Objective: identify which of 9 crystals of space group P6_3mc has a minimum optical phonon frequency of 24.54 cm⁻¹, within 2.00 cm⁻¹. The minimum optical phonon frequency is calculated for one candidate at a time with LDA in CP2K. Known values of mean atomic mass for all candidates:

\begin{tabular}{lr}
\hline
candidate & mean atomic mass (u) \\
\hline
ZnHgSe2 & 105.98 \\
TiSiC2 & 24.99 \\
SiSn & 73.40 \\
ZnPbTe2 & 131.94 \\
GeC & 42.32 \\
CsSnAs & 108.85 \\
ZnHgS2 & 82.52 \\
ZnS & 48.72 \\
Al2TeSe & 65.13 \\
\hline
\end{tabular}

Earlier results for crystals of space group P6_3mc show that those with a higher mean atomic mass mostly have a lower minimum optical phonon frequency. This guides the choice of candidates. The search begins with GeC, which gives 124.36 cm⁻¹. Above target. Selecting a higher mean atomic mass: ZnPbTe2, mean atomic mass 131.94 u, result 13.15 cm⁻¹. Since the value falls short of the target, the search moves to a lower mean atomic mass. ZnHgSe2, at 105.98 u, gives 22.28 cm⁻¹. The value is too low. ZnHgS2, with its lower mean atomic mass of 82.52 u, is calculated next and yields 24.27 cm⁻¹. This crystal is the one sought, and the search ends.